Locating a crystal with a given band gap among crystals of three elements

Which of 10 crystals of three elements has a band gap of 1.200 eV, to within 0.200 eV? We calculate the band gap with PW91 in GPAW, one candidate at a time. Before these calculations, the structures were relaxed using PBEsol, which is not the method used for the values here. We already have the mean atomic mass for all candidates. These values are listed here.

```
candidate  structure  mean atomic mass (u)
GaIn2Bi3        Imm2                154.38
GeSnO4         I-4m2                 42.56
NaLi2F3        P-3m1                 15.64
AlRhIr          P3m1                107.37
ZrMoO5          I4mm                 38.17
NbFeO4          Cmmm                 35.46
Al5As3P2          Cm                 42.16
VGeSn           Fdd2                 80.76
Y3AlO6            Cm                 38.97
Au6Si2C        P-62m                138.89
```

Earlier results for crystals of three elements show that those with a higher mean atomic mass mostly have a smaller band gap. This guides the choice of the next candidate.

The first candidate is VGeSn, with a band gap of 0.000 eV. The result lies below the target. We therefore move to GeSnO4, with a lower mean atomic mass of 42.56 u, and obtain 1.313 eV. So this crystal is the answer, matching 1.200 eV closely enough.